Exercise: search 14 single layers that contain selenium for an electron affinity of 4.591 eV. The tolerance is 0.070 eV. We calculate one candidate at a time with r2SCAN in VASP. The crystal structures were relaxed beforehand with r2SCAN+D3(BJ). The table lists the band gap of each candidate. These values come from earlier calculations.

```
candidate     band gap (eV)
GaIn2Se3              2.154
Ga2SeS                2.702
GaSe                  2.062
SnSeS                 1.290
GaIn5Te3Se3           1.901
AlSe                  1.942
GeAsSe                2.251
InSe                  2.066
Bi2Sb4Te3Se6          0.990
WMoSe2S2              1.641
Bi2Te2Se              1.161
MoSe2                 1.572
GeSn2Se6              0.675
WMoSe4                1.597
```

For single layers that contain selenium, earlier results link the band gap to the electron affinity. A larger band gap mostly comes with a smaller electron affinity. The search follows this trend. We start with GeAsSe. The calculation gives 3.673 eV. We are below the target. We therefore move to a smaller band gap. The candidate MoSe2 has 1.572 eV and gives 3.977 eV. That value is too low. A smaller band gap should help, so we try Bi2Sb4Te3Se6 (0.990 eV). The result is 4.621 eV. This is within the tolerance. So this crystal is the one we were looking for.